Here we look for a crystal with a shear modulus of 30.9 GPa, within 1.0 GPa, among 11 crystals that contain sulfur. One candidate at a time is calculated with MACE-MPA-0 using MACE 0.3.16. Earlier calculations give the volume per atom of each candidate, listed in the table below.

```
candidate,structure,volume per atom (Å³)
Mg3Te2S,P-3m1,23.6
CdHgTeS,P-4m2,31.6
MnS,rock salt,16.8
CaZrSO2,P4/mmm,17.7
Zn2Cd2Te2SeS,Pmm2,28.8
Mg7Se6S,Imm2,26.6
Sn4S7O,R3m,23.0
PdPtS2,I4_122,19.2
MgZnCd2S4,P222_1,23.8
ZrHf2S3,R32,17.3
MnAg2SnS4,I-42m,23.9
```

Since earlier results for crystals that contain sulfur show that a larger volume per atom mostly comes with a lower shear modulus, the volume per atom gives us a hint about where to look.

As a first try, MnAg2SnS4 gives 13.1 GPa.

This is too low, so a crystal with a smaller volume per atom is taken next: PdPtS2, with 19.2 Å³. It gives 25.5 GPa.

From the last two results, a linear estimate points to a volume per atom of roughly 17.2 Å³. We try ZrHf2S3, whose volume per atom of 17.3 Å³ is nearest, and obtain 96.3 GPa.

Using a straight line through the two latest results, the estimate is a volume per atom of about 19.1 Å³. Of the candidates left, CaZrSO2 (17.7 Å³) is closest, and its result is 41.1 GPa.

After four runs, it is time to take stock. The rule behind the search, together with the results we have, places the wanted volume per atom between 17.7 Å³ and 19.2 Å³. No candidate that is still untried lies in that range. Of everything computed, PdPtS2 came nearest, at 25.5 GPa.